## Biaxial strain in the (0001) plane needed for a given mean nearest-neighbour distance in NbWTe2S2 (P-6m2)

At which biaxial strain in the (0001) plane does the mean nearest-neighbour distance of NbWTe2S2 (P-6m2) reach 2.601 Å, within 0.001 Å? Calculations with rev-vdW-DF2 in VASP answer this. Runs are possible only at -3.6, -2.4, -1.2 and 0 %.

A run at 0 % comes first. It gives 2.614 Å. The current value is too high. The next setting follows from physics, because stretching a crystal usually moves its atoms apart. We choose -2.4 %. It yields 2.601 Å. This falls within the tolerance of the target value, 2.601 Å. The search ends after two runs.